# Controlling the minimum direct gap of Na4BrCl3 (I4/mmm) with the biaxial strain in the (100) plane

Our aim is a minimum direct gap of 4.77 eV for Na4BrCl3 (I4/mmm), within 0.01 eV, by choosing the biaxial strain in the (100) plane. We find the right setting through PW91 calculations done with GPAW. Before these calculations, the structures were relaxed with a different method, PBE. Keep in mind that runs are possible at -0.75, 0, +0.75 and +1.5 % and at no other settings.

We begin at 0 %, which gives 4.73 eV.
The result falls short of the target, and we do not yet know which way to go. So we try −0.75 %, where the value is 4.77 eV.
With this, the target of 4.77 eV is met within the tolerance, and we stop.